The question is which of 16 crystals of four elements has a maximum zone-centre phonon frequency without LO shift of 752.11 cm⁻¹, to within 20.00 cm⁻¹. We answer it with SevenNet-l3i5+D3(BJ) calculations in SevenNet, one candidate at a time. For each candidate, the mean nearest-neighbour distance is known from earlier calculations and appears in the table below.

| candidate | mean nearest-neighbour distance (Å) |
|---|---|
| NaLaZr2O6 (I-42m) | 2.19 |
| HfTi2Pb3O9 (Cmmm) | 2.10 |
| Lu2YTiO6 (R32) | 2.05 |
| TaBi2PO8 (P2/c) | 1.81 |
| GaInCu2O4 (P-3m1) | 1.91 |
| NaYSn2O6 (P4/mmm) | 2.17 |
| La2LuAlO6 (P4/mmm) | 2.10 |
| ZrTiPb2O6 (Amm2) | 2.03 |
| In7As3P3N (Imm2) | 2.51 |
| BaHgAsF (P4/nmm) | 2.75 |
| La2ScAlO6 (P4/mmm) | 2.07 |
| MgScGaO4 (R3m) | 1.98 |
| PtSn2Se2S4 (C2/m) | 2.51 |
| Ga3In2As4N (R3m) | 2.35 |
| YGa2InO6 (P-3m1) | 2.01 |
| ScAlB2N4 (P-42m) | 1.73 |

Among crystals of four elements, a larger mean nearest-neighbour distance mostly goes with a lower maximum zone-centre phonon frequency without LO shift in earlier results. We use this trend to choose the next candidate. We start with HfTi2Pb3O9, whose maximum zone-centre phonon frequency without LO shift comes out at 790.20 cm⁻¹. To bring the value down, we select NaYSn2O6, whose mean nearest-neighbour distance of 2.17 Å is larger, and obtain 752.82 cm⁻¹. We reach the target with NaYSn2O6, at 752.82 cm⁻¹, after two runs in total.